This search uses MACE-MPA-0+D3(BJ) in MACE 0.3.16 to calculate the formation energy of 15 crystals that contain tellurium, one at a time, until one comes to -0.359 eV/atom within 0.050 eV/atom.

The mean atomic mass of each candidate is already known and is listed below.

```
candidate           mean atomic mass (u)
ZnCd3Te2Se2 (Cmm2)                101.97
Bi3SbTe5Se (Cm)                   146.57
In2HgTe4 (I-4)                    134.38
Ga4TeSeS2 (Cm)                     68.70
BiSbTeSe2 (R3m)                   123.26
Bi3SbTe6 (Cm)                     151.43
Zn3CdTe4 (P-43m)                  102.37
Li2SnTeO6 (R3)                     35.62
SiGeBi2Te6 (P31m)                 128.43
SnTeO4 (Cmmm)                      51.72
Hg4Te3Se (R3m)                    158.02
Te3SeO12 (P-1)                     40.86
NbCu3Te4 (P-43m)                   99.24
MnBi2Te2Se2 (R-3m)                126.58
As2Te2S (R3m)                      87.42
```

In earlier results for crystals that contain tellurium, a higher formation energy mostly came with a higher mean atomic mass, so the mean atomic mass serves as a guide.

For the first candidate, Bi3SbTe6, the calculated formation energy is -0.225 eV/atom. Above target. Next is Bi3SbTe5Se, chosen for its lower mean atomic mass (146.57 u), and it gives -0.244 eV/atom. Too high, so the next pick has a lower mean atomic mass. That is In2HgTe4, at 134.38 u, and it comes out at -0.249 eV/atom. The result is above the target. Moving to a lower mean atomic mass, we try MnBi2Te2Se2 (126.58 u), which gives -0.315 eV/atom. That is a match, which ends the search after four runs.